This entry searches for the biaxial strain in the (100) plane at which the volume per atom of MoTeSe (Cm) is 22.46 Å³, allowing 0.03 Å³. rev-vdW-DF2 calculations in VASP 6.6.1 supply the values. The setup allows runs at -1.5, -1, -0.5 and 0 %, with no settings in between or beyond these.

First run: at 0 %, the value is 22.97 Å³. So far the result is too high. It is known that stretching a crystal usually gives it more volume. That points to -0.5 % as the next setting, and it gives 22.80 Å³. From the last two runs, a linear estimate gives -1.50 %. The closest setting available is -1.5 %, and it gives 22.47 Å³. With this result inside the tolerance, the search is complete after three runs.